**Choosing the pressure at which W2Te3Se (P-3m1) attains a required volume per atom**

This section looks for the pressure at which the volume per atom of W2Te3Se (P-3m1) comes to 22.190 Å³ (to within 0.070 Å³). The calculations use PBE+D3(BJ) in GPAW. A run may be requested at 0, 1, 2 and 4 GPa, but not at any other setting.

A first calculation at 0 GPa yields 22.952 Å³. So far the result is too high. Given that pressure lowers the volume per atom, the setting on the side indicated is 1 GPa, and it yields 22.517 Å³. A straight line through the last two runs reaches the target at about 1.8 GPa. The nearest available setting is 2 GPa, which gives 22.151 Å³. The value lies inside the tolerance, so the search finishes with three runs.